**Search over biaxial strain in the (0001) plane for the target density of Si5SnC6 (R3)**

The task is to determine the biaxial strain in the (0001) plane that brings the density of Si5SnC6 (R3) to 4.01 g/cm³ within 0.01 g/cm³. All runs use GFN1-xTB in tblite. The set of permitted settings is -1.6, -0.8, 0, +0.8 and +1.6 %. Runs outside this set are not possible.

Starting at -1.6 %, the calculation gives 4.06 g/cm³.

Status: too high. Because stretching a crystal usually lowers its density, the search moves to 0 %, which yields 3.96 g/cm³.

By a linear estimate, the target lies at about -0.80 %. Running at the nearest available setting, -0.8 %, gives 4.01 g/cm³.

This satisfies the tolerance, so no further runs are needed. Total: three runs.